Here we have 12 crystals that contain sulfur, and we want the one whose longitudinal speed of sound is 6.0 km/s, give or take 0.1 km/s. The longitudinal speed of sound of each candidate gets calculated with PET-OMAD-S in UPET, one after the other.

Each candidate comes with a known mean atomic mass:

```
candidate     structure  mean atomic mass (u)
ScCuS2             P3m1                    43
Mg4ZnHgSe2S4         Cm                    54
HfZnCu2S4           I-4                    62
ZnCu2GeS4         I-42m                    49
Zn3TeSeS           Imm2                    72
CuAgHgSnS4          I-4                    77
Sc6As2S            C2/m                    50
NiS                 R3m                    45
ZrS2              Fd-3m                    52
Y4P3S             Pm-3m                    60
ScCdPS              R3m                    55
MgCdS2             P3m1                    50
```

Because earlier results for crystals that contain sulfur show a higher mean atomic mass mostly paired with a lower longitudinal speed of sound, the mean atomic mass guides which candidate to try.

The search opens with MgCdS2, with a longitudinal speed of sound of 4.7 km/s.

Below the target. Next is ScCuS2, whose mean atomic mass is lower at 43 u, giving 6.0 km/s.

That matches 6.0 km/s, so the search ends here after two runs.